Using PBEsol in GPAW, candidates among 10 crystals of two elements are calculated one by one until one has a maximum zone-centre phonon frequency without LO shift within 9.00 cm⁻¹ of 302.17 cm⁻¹.

Each candidate's mean atomic mass is listed here:

```
candidate	structure	mean atomic mass (u)
AlNi	CsCl type	42.8
MoPb2	P6_222	170.1
AgMo	Pmma	101.9
Al7Ag	Cmmm	37.1
Ti5Ru3	P4/mmm	67.8
Al2Cu	P-3m1	39.2
MnF2	rutile	31.0
BaSi2	P6/mmm	64.5
CuRh	P-3m1	83.2
Sc3Zn	Cu3Au type	50.1
```

To choose the next candidate, use the trend seen earlier for crystals of two elements: those with a higher mean atomic mass mostly have a lower maximum zone-centre phonon frequency without LO shift. Candidate one, Al7Ag, has a maximum zone-centre phonon frequency without LO shift of 324.88 cm⁻¹. The result lies above the target, so AlNi, whose mean atomic mass is higher at 42.8 u, is tried. It gives 303.39 cm⁻¹. Since this result meets the target within the tolerance, this crystal is the answer.